Goal: a lattice parameter c of 19.15 Å (within 0.08 Å) for PtSeS (P3m1), reached by changing the pressure. Calculations were done with rev-vdW-DF2 in VASP 6.6.1. The possible settings were 0, 1.5, 3 and 6 GPa, and runs were restricted to these.

The search began at 0 GPa. The result was 19.76 Å.
Because pressure usually shortens the lattice parameters and the last result was too high, the next setting followed directly: 1.5 GPa. Its run gave 19.12 Å.
The value was within the tolerance, so we stopped after two runs.